Among 11 crystals of space group P-6m2 that contain tin, we look for one with a maximum zone-centre phonon frequency without LO shift of 251.9 cm⁻¹, to within 5.0 cm⁻¹. Candidates are calculated one after another with PBEsol in the unnamed code. Previous calculations supply the bulk modulus for all candidates. They are collected in the following table.

| candidate | bulk modulus (GPa) |
|---|---|
| Ni3Cu3Sn2 | 160.52 |
| Ti4InSnC2 | 143.73 |
| InCu2Sn | 92.39 |
| AgSn3 | 61.34 |
| In2Ni3Sn | 124.44 |
| InNi6Sn | 184.07 |
| Ag2AuSn | 99.54 |
| Cu3Pd3Sn2 | 151.76 |
| RbSn2AsBr2 | 31.40 |
| InAg6Sn | 102.69 |
| Cu2SnSb | 93.99 |

For crystals of space group P-6m2 that contain tin, earlier results link bulk modulus and maximum zone-centre phonon frequency without LO shift: where the bulk modulus is higher, the maximum zone-centre phonon frequency without LO shift is mostly higher. This trend guides the choice. The calculation for Ag2AuSn, the first candidate, gives 158.1 cm⁻¹. This is too low, so the next candidate has a higher bulk modulus: In2Ni3Sn, at 124.44 GPa. It gives 252.7 cm⁻¹. The match is within the tolerance, so the search over crystals is complete.